## Finding the pressure at which MgZrTiO5 (Cmc2_1) reaches a set volume per atom

Using r2SCAN in the unnamed code, runs at several settings of pressure are made until the volume per atom of MgZrTiO5 (Cmc2_1) lies within 0.030 Å³ of 12.131 Å³. Runs can be done only at 0, 2, 4 and 8 GPa.

Run one is made at 0 GPa and gives 12.404 Å³. Known from physics: pressure lowers the volume per atom. With the current value too high, the search moves to 4 GPa and obtains 12.114 Å³.

The search therefore ends here, after two runs, with a result close enough to 12.131 Å³. By interpolation, the setting for exactly 12.131 Å³ is about 3.77 GPa.